Among 10 crystals of space group C2/m, a crystal with a band gap of 3.013 eV is sought, within a tolerance of 0.200 eV. Each candidate is calculated in turn, with HISS+SOC in the unnamed code. Earlier calculations provide the volume per atom for every candidate, as given in the following table.

```
candidate    volume per atom (Å³)
MgSb2O6                    12.075
GeSn2Te2Se2                27.787
BaW2Se6                    28.358
BaW2S6                     24.934
MgNb2O6                    12.200
MgV2O6                     12.999
GeSn2Te4                   30.909
BaW2O6                     14.919
MgBi2O6                    13.219
SrW2O6                     13.827
```

Previous results for crystals of space group C2/m point to an opposing tendency, namely that a larger volume per atom mostly accompanies a smaller band gap. This informs the choice.

The first calculation, for BaW2Se6, yielded 1.249 eV. Too low. Following the rule of thumb, BaW2S6 was chosen next for its smaller volume per atom of 24.934 Å³, and it gave 1.581 eV. As the value is too low, the search moved to a smaller volume per atom, choosing BaW2O6 (14.919 Å³). The calculation gave 3.000 eV. This identifies the crystal in question, and no further candidates were examined.